Selecting from antimony-doped crystals that contain sulfur by their substitution energies

The search concerns 14 antimony-doped crystals that contain sulfur, and the goal is a substitution energy of 1.37 eV, within 0.09 eV. With MACE-MPA-0 in MACE, the candidates are calculated one at a time. The table that follows lists the change in volume per atom of each candidate, taken from earlier calculations.

```json
[
  {"candidate": "AlGaCdS4", "crystal structure": "P2", "defect": "Sb-doped, cell of 28 atoms", "change in volume (%)": 2.257},
  {"candidate": "AlAgHg2S4", "crystal structure": "I-42m", "defect": "Sb-doped, cell of 32 atoms", "change in volume (%)": 1.597},
  {"candidate": "Ga2Ag2Te3S", "crystal structure": "C2", "defect": "Sb-doped, cell of 32 atoms", "change in volume (%)": -0.187},
  {"candidate": "Mg4Se3S", "crystal structure": "Pm-3m", "defect": "Sb-doped, cell of 32 atoms", "change in volume (%)": 3.261},
  {"candidate": "CuPtAsS2", "crystal structure": "Cmc2_1", "defect": "Sb-doped, cell of 30 atoms", "change in volume (%)": 3.078},
  {"candidate": "Cd2HgS3", "crystal structure": "Imm2", "defect": "Sb-doped, cell of 30 atoms", "change in volume (%)": 2.023},
  {"candidate": "CsLaS2", "crystal structure": "R-3m", "defect": "Sb-doped, cell of 28 atoms", "change in volume (%)": 2.348},
  {"candidate": "Hg2SeS", "crystal structure": "P3m1", "defect": "Sb-doped, cell of 32 atoms", "change in volume (%)": 1.892},
  {"candidate": "Zn5TeSe2S2", "crystal structure": "Imm2", "defect": "Sb-doped, cell of 30 atoms", "change in volume (%)": 1.744},
  {"candidate": "Mg3TeSeS", "crystal structure": "P3m1", "defect": "Sb-doped, cell of 24 atoms", "change in volume (%)": 2.607},
  {"candidate": "Pb6Te2Se3S", "crystal structure": "P3m1", "defect": "Sb-doped, cell of 36 atoms", "change in volume (%)": -0.113},
  {"candidate": "In4SnS8", "crystal structure": "R3m", "defect": "Sb-doped, cell of 26 atoms", "change in volume (%)": 1.628},
  {"candidate": "MgHg2Te2S", "crystal structure": "P3m1", "defect": "Sb-doped, cell of 24 atoms", "change in volume (%)": 3.321},
  {"candidate": "MgZn3TeS3", "crystal structure": "P3m1", "defect": "Sb-doped, cell of 32 atoms", "change in volume (%)": -0.420}
]
```

Within antimony-doped crystals that contain sulfur, earlier results show the substitution energy mostly rising as the change in volume per atom does, so that a larger change in volume per atom points to a higher substitution energy. This guides the selection.

The search starts with Sb-doped AlGaCdS4. Its substitution energy is 2.21 eV. With the last value too high, Sb-doped AlAgHg2S4 is taken next, as its change in volume per atom (1.597 %) is smaller. The calculation yields 1.11 eV. A linear estimate from the two latest results places the target near a change in volume per atom of 1.753 %. Among the remaining candidates, Sb-doped Zn5TeSe2S2 (1.744 %) is closest, and its result is 2.15 eV. The result lies above the target. The next candidate therefore has a smaller change in volume per atom, namely Sb-doped In4SnS8 at 1.628 %, and gives 1.39 eV. The search ends here. For Sb-doped In4SnS8 the value is 1.39 eV, close enough to 1.37 eV, and four runs were made in all.